**HfTi2SiO8 (C2/m): matching a target band gap by adjusting the biaxial strain in the (001) plane**

Our aim is a band gap of 1.783 eV for HfTi2SiO8 (C2/m), within 0.004 eV. The setting to vary is the biaxial strain in the (001) plane, and each run is a PBE calculation in VASP 6.6.1. Runs can be done at -2, -1, 0, +1 and +2 %, but not at any setting in between or beyond.

Our starting point is +1 %, which gives 1.774 eV.

That is too low, and one run does not show which way to go, so a second run is made at 0 %. It gives 1.785 eV.

This result is close enough, so no further runs are needed.

Between the runs, an interpolated estimate for exactly 1.783 eV is about +0.18 %.